Finding the pressure that gives TiSiC2 (R3m) a chosen density

The task is to find the pressure at which the density of TiSiC2 (R3m) reaches 3.637 g/cm³, within 0.020 g/cm³. We answer this with PET-OMat-S calculations in UPET 0.3.1. The available settings are 0, 3, 6 and 12 GPa. Calculations at any other setting cannot be requested.

Our first setting is 12 GPa. The result is 3.700 g/cm³.

The next run uses 6 GPa. It was chosen because the value so far is too high and because pressure raises the density. The result is 3.594 g/cm³. No available setting meets the tolerance. The neighbouring settings 6 GPa and 12 GPa bracket the target of 3.637 g/cm³, yet both miss it. Of these, 6 GPa comes closest with 3.594 g/cm³. Interpolating linearly between their results puts the target at about 8.4 GPa.